# Searching crystals that contain phosphorus for a wanted shear modulus

The task is to find, among 16 crystals that contain phosphorus, a crystal with a shear modulus of 36.7 GPa within 2.0 GPa. We calculate one candidate after another with PET-OMAD-S, using UPET.

Earlier calculations supply the volume per atom for all candidates, and I list them here.

<table>
<tr><th>candidate</th><th>structure</th><th>volume per atom (Å³)</th></tr>
<tr><td>La4P3S</td><td>Pm-3m</td><td>26.4</td></tr>
<tr><td>Y4As3P</td><td>Pm-3m</td><td>23.4</td></tr>
<tr><td>La4As3P</td><td>Pm-3m</td><td>28.5</td></tr>
<tr><td>AlIn5As3P3</td><td>Pm</td><td>25.9</td></tr>
<tr><td>AlPSe4</td><td>I-4</td><td>25.3</td></tr>
<tr><td>TaNb2P3</td><td>P-6m2</td><td>15.5</td></tr>
<tr><td>BaMg2P2</td><td>P-3m1</td><td>24.6</td></tr>
<tr><td>Sr3Zn6Sb3As2P</td><td>P31m</td><td>23.7</td></tr>
<tr><td>AlBP2</td><td>P-4m2</td><td>15.7</td></tr>
<tr><td>Ga3InSb3P</td><td>R3m</td><td>27.6</td></tr>
<tr><td>Al2InSbP2</td><td>I-4m2</td><td>24.7</td></tr>
<tr><td>K4PBr</td><td>R-3m</td><td>39.5</td></tr>
<tr><td>Al2GaIn2As4P</td><td>Cm</td><td>24.2</td></tr>
<tr><td>AlGaAsP</td><td>I2_12_12_1</td><td>21.5</td></tr>
<tr><td>LiYInP2</td><td>Pmmm</td><td>18.6</td></tr>
<tr><td>Al3Ga2InAs3P3</td><td>P1</td><td>22.3</td></tr>
</table>

Earlier results show a trend for crystals that contain phosphorus. When their volume per atom is larger, their shear modulus is mostly lower, so I let this guide the choice.

Our first calculation treats Ga3InSb3P and gives a shear modulus of 25.5 GPa. The value falls short of the target. We therefore try Al2InSbP2, which has a smaller volume per atom of 24.7 Å³, and obtain 31.4 GPa. A straight line through the last two results places the target at a volume per atom of about 22.1 Å³. Of the remaining candidates, Al3Ga2InAs3P3 comes closest (22.3 Å³), and it gives 36.2 GPa. The search stops here, after three runs, because this crystal meets the target closely enough.